The aim here is to find the share of N replaced by O at which the lattice parameter a of Na3N (P6/mmm) reaches 4.397 Å, to within 0.001 Å. This was done with calculations using r2SCAN in VASP. Only a fixed set of settings was available for the calculations, namely 0, 8.33, 12.5 and 25 %, so the answer has to be one of these.

The search began with a run at 25 %, giving 4.376 Å. The first run used the setting at one end of the available range, and the value it gave was too low. This meant that only the settings on one side of it were left to try, so the next run used 8.33 %, which gave 4.397 Å. Since this is within the tolerance, the search stopped at this point, having taken two runs.